A crystal with a chosen ionisation energy among single layers

Which of 10 single layers has an ionisation energy of 7.747 eV, within 0.090 eV? Each candidate is calculated in turn. The calculations use PBE+D3 in CP2K. The structures used here come from an earlier relaxation with PBEsol. Earlier calculations give the band gap of each candidate. The table lists them.

| candidate | band gap (eV) |
|---|---|
| MgCuCl4 | 0.92 |
| MgHgCl4 | 2.89 |
| In2Se3 | 0.47 |
| Bi2Se3 | 0.87 |
| MgZnCl4 | 4.96 |
| GaSe | 2.10 |
| MgCdCl4 | 4.45 |
| Sb2Se3 | 0.55 |
| GaS | 2.58 |
| CaMgCl4 | 5.74 |

Among single layers, a larger band gap mostly goes with a higher ionisation energy. Earlier results show this. The choice of candidate follows from it.

The first candidate is MgCuCl4. Its ionisation energy comes out at 6.888 eV. The result is too low. Next comes GaS, with a larger band gap of 2.58 eV. Its value is 6.374 eV. With GaS, the result drifted away from the target. So the band gap is only a rough guide. The search goes on. Since the value is below the target, a crystal with a larger band gap is chosen next. This is MgZnCl4 (4.96 eV), which gives 8.018 eV. The last two results define a straight line. It reaches the target at a band gap of roughly 4.57 eV. MgCdCl4, at 4.45 eV, is the nearest remaining crystal. It yields 8.141 eV. For MgCdCl4, the value went the wrong way. The rule of thumb failed here. The band gap alone does not decide. The search continues. As the result is above the target, the next candidate should have a smaller band gap. MgHgCl4, at 2.89 eV, comes out at 7.719 eV. This is the crystal sought. The search is complete.